To find a crystal among 8 crystals that contain yttrium whose band gap is 1.73 eV, within 0.20 eV, we run PBEsol calculations in Quantum ESPRESSO for one candidate at a time. The mean atomic mass of each candidate is already known and is listed below.

```
candidate     structure  mean atomic mass (u)
YF3               P-3m1                 36.48
YBi           rock salt                148.94
YHO2               Pnma                 30.48
YInMoGeS8         I-4m2                 52.40
Y2AlGa3N6            Cm                 41.50
YZrPt2             Amm2                142.57
YSc3Ga3In2N9       P31m                 43.81
Y3ScSi6N8O6          Cm                 28.68
```

For crystals that contain yttrium, a higher mean atomic mass mostly goes with a smaller band gap, as earlier results show. We use this to choose among the candidates.

Starting with YInMoGeS8, we obtain 0.00 eV. This is too low, so we turn to a crystal with a lower mean atomic mass: Y3ScSi6N8O6, with 28.68 u. It gives 2.60 eV. A straight line through the last two results puts the target at a mean atomic mass of about 36.62 u. Of the remaining candidates, YF3 comes nearest with 36.48 u, and it gives 7.71 eV. The result for YF3 moved away from the target, against the rule of thumb, so the mean atomic mass is evidently not all that matters. Being above the target, this points to a higher mean atomic mass, so we try YSc3Ga3In2N9 at 43.81 u. It yields 1.81 eV. This is the crystal that was sought, so the search ends here.